The share of Ca replaced by Zn at which the lattice parameter a of CaTe (NiAs type) reaches 4.1180 Å, within 0.0100 Å, is sought here by calculations with AM05 in SIESTA. The settings considered here are restricted to 0, 33.3, 50, 83.3 and 100 %.

An initial run is made at 33.3 % and results in 4.3297 Å. As the value lies above the target and one run alone does not indicate the trend, 50 % is tried next, giving 4.2898 Å. The last step went in the right direction but not far enough, so 100 % is tried next. It gives 4.0801 Å. A linear estimate from the last two runs places the target near 91 %. The closest setting available is 83.3 %, and it yields 4.1169 Å. With this value, the target of 4.1180 Å is met within the tolerance, so the search was ended after four runs.